A target minimum direct gap among crystals of space group P3m1 that contain carbon

Goal: a minimum direct gap of 1.294 eV, within 0.080 eV, among 8 crystals of space group P3m1 that contain carbon. Method: PBE in Elk, applied to one candidate after another. Before these calculations, all structures had been relaxed with PBEsol. We already know the mean atomic mass of every candidate. It is listed below:

| candidate | mean atomic mass (u) |
|---|---|
| SiPbC2 | 65 |
| ZrSiC2 | 36 |
| SiSnC2 | 43 |
| Si3GeC4 | 26 |
| HfSiC2 | 58 |
| Ti2Si3C5 | 24 |
| SiC | 20 |
| Si2PbC3 | 50 |

For crystals of space group P3m1 that contain carbon, mean atomic mass and minimum direct gap tend to move in opposite directions. A higher mean atomic mass mostly means a smaller minimum direct gap. This trend steers the search.

1. We start with SiPbC2. The result is 0.751 eV.
2. Too low. The next choice is HfSiC2, whose mean atomic mass is lower, at 58 u. Its result is 1.342 eV.

This is the crystal we wanted. No further candidates are needed.